At which thickness of a hydrogen-capped film with (10-10) faces does the band gap of SiSn (P-3m1) reach 2.3 eV, within 0.1 eV? Calculations with HSE06 in VASP answer this. Runs are possible only at 3.7, 7.3, 11 and 14.7 Å.

At 14.7 Å, the first calculation gives 1.2 eV. The first run used a setting at one end of the range. Its value was too low. Only settings on one side remain. The next run uses 7.3 Å. It gives 1.6 eV. The last step went the right way, but not far enough. The next run goes further, to 3.7 Å. It gives 2.3 eV. This lies within the tolerance. The search ends after three runs.

The following table gives all runs in sequence.

\begin{tabular}{lr}
\hline
thickness (Å) & band gap (eV) \\
\hline
14.7 & 1.2 \\
7.3 & 1.6 \\
3.7 & 2.3 \\
\hline
\end{tabular}